This section searches 9 lanthanum-doped crystals for a change in volume per atom of 4.427 % within 0.200 %, calculating one candidate after another with SevenNet-l3i5 in SevenNet.

The table lists the distance to the site's neighbours of each candidate as obtained in earlier calculations.

\begin{tabular}{lrrr}
\hline
candidate & crystal structure & defect & mean distance to neighbours (Å) \\
\hline
BaTiO3 & R3m & La-doped, −1\% biaxial strain in the (0001) plane, cell of 35 atoms & 2.7877 \\
YMg & CsCl type & La-doped, cell of 32 atoms & 3.3386 \\
Y2O3 & R-3c & La-doped, cell of 30 atoms & 2.4421 \\
ScTaO4 & C2/c & La-doped, cell of 24 atoms & 2.4481 \\
YSb & zinc blende & La-doped, cell of 32 atoms & 3.1269 \\
Ca2Ge & I4/mmm & La-doped, +1.5\% biaxial strain in the (001) plane, cell of 24 atoms & 3.1314 \\
CaH2CClO3 & C2/m & La-doped, cell of 32 atoms & 2.5646 \\
BaAlBO3F2 & P-62c & La-doped, cell of 48 atoms & 2.7885 \\
Hf2NbRuO8 & Cmm2 & La-doped, cell of 24 atoms & 2.3500 \\
\hline
\end{tabular}

For lanthanum-doped crystals, earlier results indicate that the change in volume per atom is mostly smaller where the distance to the site's neighbours is larger. The search uses this as a guide. Calculation begins with La-doped YSb, which gives 0.562 %. Since the value lies below the target, La-doped CaH2CClO3 is chosen for its smaller distance to the site's neighbours of 2.5646 Å. It yields 3.484 %. From a straight line through the two latest results, the distance to the site's neighbours sought is about 2.3831 Å, so La-doped Hf2NbRuO8, whose distance to the site's neighbours of 2.3500 Å is nearest among those remaining, is calculated next. It gives 4.296 %. With this result the crystal matches the target of 4.427 % within the tolerance, and the search stops.